For Cu3N (ReO3 type), the in-plane stress should reach 1.460 GPa, give or take 0.300 GPa. The setting varied is the biaxial strain in the (110) plane, and each run uses r2SCAN in the unnamed plane-wave code. Runs are available only at the following settings: -1.6, -0.8, +0.8 and +1.6 %.

The first calculation is done at +1.6 % and comes out at 2.642 GPa. The value so far is too high. Since more stretching needs more tensile stress, the next setting to try is +0.8 %, and it gives 1.353 GPa. That is within the tolerance, so the search ends here. By interpolation between the runs, 1.460 GPa exactly corresponds to about +0.866 %.